## Search over biaxial strain in the (11-20) plane for a set mean nearest-neighbour distance in AgBiTeSe (R3m)

Calculations with PBEsol, run in GPAW, are used to find the biaxial strain in the (11-20) plane at which AgBiTeSe (R3m) has a mean nearest-neighbour distance of 2.7704 Å to within 0.0010 Å. Calculations are restricted to -2.4, -1.2, 0, +1.2 and +2.4 %, with no values in between.

First run: 2.7668 Å at 0 %. So far the value is too low. It is known that stretching a crystal usually moves its atoms apart. Accordingly, +2.4 % is tried next and gives 2.7730 Å.

Drawing a straight line through the last two results gives about +1.4 %, so the next run is at +1.2 %, the nearest setting. It gives 2.7700 Å. That is close enough to 2.7704 Å, and the search finishes here.